This search looks for the biaxial strain in the (001) plane that brings the band gap of CsI (rock salt) to 4.13 eV, within 0.01 eV, using PBE in FLEUR MaX-R8.1. Relaxation was done separately, with PBEsol, ahead of these calculations. Calculations are available at -3, -1.5, 0, +1.5 and +3 % and at no other settings.

The first run, at 0 %, gives 4.04 eV. Too low. With one point the direction is unknown, so the next run is at +1.5 %, giving 3.96 eV. The last two runs give a linear estimate of about -1.7 %. Nearest available: -1.5 %, with 4.09 eV. A straight line through the last two runs reaches the target at about -2.4 %. The nearest available setting is -3 %, which gives 4.13 eV. Close enough to 4.13 eV, and the search stops here.